Finding the biaxial strain in the (0001) plane that gives GaInAs2 (P3m1) the wanted volume per atom

To find out at which biaxial strain in the (0001) plane the volume per atom of GaInAs2 (P3m1) equals 27.5 Å³ within 0.1 Å³, a series of MACE-MPA-0 runs was made in MACE. Keep in mind that results exist only at -1.6, -0.8, 0, +0.8 and +1.6 %.

The first run, at 0 %, gives 26.8 Å³. The value so far is too low. Since stretching a crystal usually gives it more volume, the next setting to try is +0.8 %, which gives 27.2 Å³. A straight line through the last two runs reaches the target at about +1.40 %. The nearest available setting is +1.6 %, which gives 27.5 Å³. That is within the tolerance, so the search stops here.

To keep track, the runs above are listed again in the table, in the same order in which they were made.

| strain (%) | volume per atom (Å³) |
|---|---|
| 0 | 26.8 |
| 0.8 | 27.2 |
| 1.6 | 27.5 |